Search over 9 crystals of the WC type for a volume per atom of 22.744 Å³, to within 0.400 Å³. Calculations: PET-MAD-S 1.6 in UPET, one crystal at a time. The table gives the mean atomic mass of every candidate, already known before the search.

| candidate | mean atomic mass (u) |
|---|---|
| AlIn | 70.9 |
| NbN | 53.5 |
| TiSe | 63.4 |
| InN | 64.4 |
| AgSb | 114.8 |
| AlRu | 64.0 |
| TiO | 31.9 |
| MnCo | 56.9 |
| TiS | 40.0 |

Within crystals of the WC type, earlier results suggest that a higher mean atomic mass mostly means a larger volume per atom. Candidates picked with that in mind. First candidate: TiS, volume per atom 14.891 Å³. Result below target. Next candidate AlIn, whose mean atomic mass of 70.9 u is higher. It gives 20.931 Å³. Going to a higher mean atomic mass because the value is too low: AgSb, mean atomic mass 114.8 u, result 22.866 Å³. Match found: this is the crystal that was looked for. Search closed.